The runs below search 13 crystals of space group Cmmm for one with a density of 8.1 g/cm³, within 0.3 g/cm³. Candidates are taken in turn, and each is calculated with MACE-MPA-0 in MACE.

Each candidate's mean atomic mass was already known, and these values are collected below.

| candidate | mean atomic mass (u) |
|---|---|
| Ir2RuWO8 | 66.45 |
| Fe14CoNi | 56.22 |
| Ta3WC4 | 96.84 |
| MnFeNiPt | 91.14 |
| CaPt3O6 | 72.13 |
| NbW5 | 168.68 |
| Hf2TiN | 104.71 |
| MnFe3Co2 | 56.72 |
| CoCu2Ag | 73.47 |
| NbSi | 60.50 |
| TiSO | 31.98 |
| ZrHf2NbO8 | 55.76 |
| Ni5Pd2Pt | 87.67 |

In earlier results for crystals of space group Cmmm, a higher density mostly appears together with a higher mean atomic mass, and the search used this relation to decide which candidates to calculate.

The first candidate is NbW5, which gives 17.1 g/cm³. Since the value lies above the target, the search moves to a lower mean atomic mass and takes Ni5Pd2Pt (87.67 u), which yields 11.4 g/cm³. From a straight line through the previous two points, the target should correspond to a mean atomic mass of about 40.77 u. The candidate nearest to this is TiSO, with 31.98 u, which gives 3.6 g/cm³. According to a linear estimate based on the last two results, a mean atomic mass of about 64.11 u should meet the target. Of the remaining candidates, Ir2RuWO8 lies closest at 66.45 u, and the calculation returns 9.7 g/cm³. The last two results, joined by a straight line, point to a mean atomic mass of about 57.41 u. Since MnFe3Co2 comes nearest among those left, with 56.72 u, it is calculated next and gives 8.2 g/cm³. This crystal is the one that was looked for, and the search stopped here.